The question here is at which number of layers the band gap of GeS (Pnma) reaches 1.22 eV, to within 0.02 eV. We answer it with LDA+SOC calculations in GPAW. Keep in mind that a different method, rev-vdW-DF2, was used to relax the crystal structures before these calculations were done. Only a fixed set of settings is available for the runs, namely 1, 2, 3 and 4 layers.

Our first calculation is at 2 layers. The result is 1.34 eV. This is too high, and a single run does not tell us which way to go. So we make a second run, at 3 layers, which gives 1.27 eV. That was a step the right way, yet too small. The next run is further on, at 4 layers, and it yields 1.23 eV. That is close enough to the target of 1.22 eV, and no further runs were needed. In total the search took three runs.